At which strain along [001] under uniaxial stress does the band gap of Bi4Te3Se2S (Pm) reach 0.427 eV, within 0.007 eV? We answer this with calculations using PBE+D3(BJ) in GPAW. The runs are limited to -3, -2, -1 and 0 %.

The first setting tried is -3 %. It yields 0.408 eV. The first run sits at one end of the available settings. Its value is too low. Settings on one side remain to be tried. Next comes -1 %, with a result of 0.483 eV. The target lies between the results at -3 % and -1 %. So the next run is at -2 %, between the two. It gives 0.444 eV. No setting meets the tolerance. The neighbouring settings -3 % and -2 % bracket the target of 0.427 eV. The closest result comes from -2 % and is 0.444 eV. A straight line between the two results gives about -2.5 % for the target.